This search looks among 15 films that contain strontium for one whose net spin moment per atom is 1.760 μB within 0.050 μB, calculating candidates one by one with PBEsol in VASP 6.6.1. The candidates and their mean nearest-neighbour distances, known from earlier calculations, are listed below.

```
candidate       crystal structure                     film  mean nearest-neighbour distance (Å)
SrMnCuAs2(100)              I-4m2                    6.0 Å                                 2.53
Sr3Mn2O5(001)                   –  13 Å, Mn at the surface                                 2.27
SrMn2P2(11-20)              P-3m1                    3.8 Å                                 2.37
SrCaCuO4(001)                   –  12 Å, Ca at the surface                                 2.06
SrCo2P2(101)               I4/mmm                   10.6 Å                                 2.33
SrVPbO4(001)                    –  13 Å, Pb at the surface                                 2.11
SrCaVO4(001)                    –  13 Å, Ca at the surface                                 2.08
Sr2EuS3(001)                    –   9 Å, Sr at the surface                                 2.86
SrFe2As2(101)              I4/mmm                   11.1 Å                                 2.44
BaSrVO4(001)                    –  13 Å, Ba at the surface                                 2.11
Sr3Co2O5(001)                   –  13 Å, Co at the surface                                 2.21
SrEuAsI(11-20)                R3m                    4.5 Å                                 2.94
Sr2VO4(001)                I4/mmm                   12.6 Å                                 2.10
SrCo2As2(101)              I4/mmm                   11.1 Å                                 2.42
SrNiO2(001)                  Cmcm                    5.6 Å                                 2.01
```

Earlier results for films that contain strontium show that those with a larger mean nearest-neighbour distance mostly have a larger net spin moment per atom, and this guided the choice of candidates. We begin with SrNiO2(001), which gives 0.167 μB. This is too low, so a crystal with a larger mean nearest-neighbour distance comes next: Sr2EuS3(001), whose mean nearest-neighbour distance is 2.86 Å. It gives 1.161 μB. The result is below the target, so SrEuAsI(11-20), with a larger mean nearest-neighbour distance of 2.94 Å, is calculated next and gives 1.750 μB. This crystal therefore meets the target of 1.760 μB, which completes the search after three runs.